**Finding the thickness of a film with (010) faces that gives NaHO (P2_1/m) a chosen surface energy**

The aim is to find the thickness of a film with (010) faces for which NaHO (P2_1/m) has a surface energy of 0.400 J/m², with a tolerance of 0.002 J/m². Each run is a calculation with PBEsol in the unnamed code. Calculations are available only at the following settings: 5.1, 8.4, 11.8 and 15.2 Å.

We start at 5.1 Å, which gives 0.501 J/m².

With the first run at the edge of the range and its value too high, there is just one direction left. We continue with 11.8 Å and obtain 0.406 J/m².

Right direction, not far enough. The next run is at 15.2 Å, which gives 0.400 J/m².

This meets the target within the tolerance. In total the search took three runs.